**Dependence of the mean nearest-neighbour distance of W2MoS6 (single layer) on biaxial strain in its plane**

At what biaxial strain in its plane does the mean nearest-neighbour distance of W2MoS6 (single layer) come to 2.398 Å, within 0.001 Å? Calculations with PBEsol in GPAW answer this. Results are available solely for -1, -0.5, 0, +0.5 and +1 %.

The first run, at -0.5 %, gives 2.392 Å. With the current value too low, the search moves to 0 %, because stretching a crystal usually moves its atoms apart. This setting gives 2.395 Å. A linear estimate places the target at about +0.50 %. The run at the nearest setting, +0.5 %, yields 2.398 Å. With 2.398 Å at +0.5 %, the target of 2.398 Å is met in three runs.